Searching among crystals that contain aluminium for a crystal with a chosen elastic constant C13

This search looks among 9 crystals that contain aluminium for an elastic constant C13 of 81 GPa within 2 GPa. Each candidate is calculated in turn with PET-MAD-S 1.6 in UPET 0.3.1.

Listed here is mean nearest-neighbour distance for the candidates, as found in earlier calculations.

| candidate | structure | mean nearest-neighbour distance (Å) |
|---|---|---|
| AlSbPN | R3m | 2.13 |
| Al3PN2 | P3m1 | 1.96 |
| AlGaInP3 | I4mm | 2.44 |
| AlSnS2F | P4/mmm | 2.31 |
| CaAl4PbTe8 | P422 | 2.75 |
| Al2GaP2N | P3m1 | 2.15 |
| Al3SbPN | P3m1 | 2.18 |
| Al7As6P | R3m | 2.44 |
| Al2GaInSe6 | R3 | 2.56 |

For crystals that contain aluminium, earlier results indicate that elastic constant C13 mostly falls where mean nearest-neighbour distance is larger. The search uses this to pick candidates. The first candidate is Al7As6P, with an elastic constant C13 of 34 GPa. The value lies below the target. A candidate with a smaller mean nearest-neighbour distance is needed. Al3PN2, at 1.96 Å, gives 88 GPa. Too high. Next is AlSbPN, whose mean nearest-neighbour distance of 2.13 Å is larger, with a result of 41 GPa. After three runs, the search has not found the wanted crystal. The results so far, together with the rule that guided the search, place its mean nearest-neighbour distance between 1.96 Å and 2.13 Å, yet none of the untried candidates falls in that range. The closest result came from Al3PN2, with 88 GPa.